Using MACE-MPA-0+D3(BJ) in MACE 0.3.16, we calculated the density of one candidate at a time, looking among 12 crystals of space group R3 that contain oxygen for a value of 6.059 g/cm³ within 0.100 g/cm³. The mean atomic mass of each candidate was already known and was listed in the table below.

```
candidate,mean atomic mass (u)
HfZn2GeO6,47.79
AlIn3O6,46.74
Li2TaAsO6,36.57
MgTiCdSnO6,39.93
LuAlGa2O6,43.74
Li2TaPO6,32.18
Al3GaO6,24.67
Ga2InBiO6,55.92
YScAl2O6,28.38
Cd2GeSnO6,51.22
LuAl3O6,35.19
YAlIn2O6,44.15
```

The choice was guided by earlier results for crystals of space group R3 that contain oxygen: among them, a higher mean atomic mass mostly came with a higher density.

Starting with HfZn2GeO6, we found a density of 7.309 g/cm³. Since the last result was too high, a candidate with a lower mean atomic mass was taken. For Li2TaAsO6 (36.57 u), 5.854 g/cm³ was obtained. The linear estimate from the last two runs was a mean atomic mass of about 38.15 u. Among the crystals left, MgTiCdSnO6, at 39.93 u, was nearest, and its calculation gave 5.654 g/cm³. The calculation for MgTiCdSnO6 moved the result away from the target. The rule of thumb had not held here, so mean atomic mass could not be the whole story, and we went on. Since the value was below the target, the search moved to a higher mean atomic mass with YAlIn2O6, at 44.15 u, which gave 6.013 g/cm³. This crystal met the target within the tolerance, and the search ended after four runs.